## Control of lattice parameter b in MgZnHg2O4 (Pmmm) by pressure

For MgZnHg2O4 (Pmmm), the pressure is sought at which the lattice parameter b equals 4.56 Å to within 0.01 Å. Each run uses MACE-MPA-0 in MACE. The available settings are limited to 0, 4, 8 and 16 GPa.

The search begins at 0 GPa, with a result of 4.74 Å. Given that pressure usually shortens the lattice parameters and that the present value is too high, the next run uses 4 GPa. Its result is 4.68 Å.

The change was in the right direction, though too small, so 16 GPa is tried next, with 4.56 Å. This meets the target of 4.56 Å within the tolerance, and no further runs are needed.